For ZnCdSe2 (R3m), we search for the thickness of a film with (11-20) faces that yields a band gap of 2.496 eV, allowing a deviation of 0.040 eV. Each trial is a calculation with AM05 in SIESTA 5.4.2. The structures used here were not relaxed with the same method but had been relaxed beforehand with PBEsol. Runs can be made at 4.1, 6.2, 8.3 and 10.3 Å, but not at values in between or beyond these.

The search opens with a run at 10.3 Å, and the result is 1.719 eV. The first run already used a setting at one end of the available range, and its value came out too low. Only settings on one side of it are therefore left to try, so the search moves on to 8.3 Å, which gives 1.874 eV. Moving further in the same direction, to 6.2 Å, follows from the last step having come up short. The result there is 1.959 eV. The direction was correct but the step not large enough, so we continue to 4.1 Å, which gives 2.495 eV. With this result inside the tolerance, the search stops, having taken four runs in total.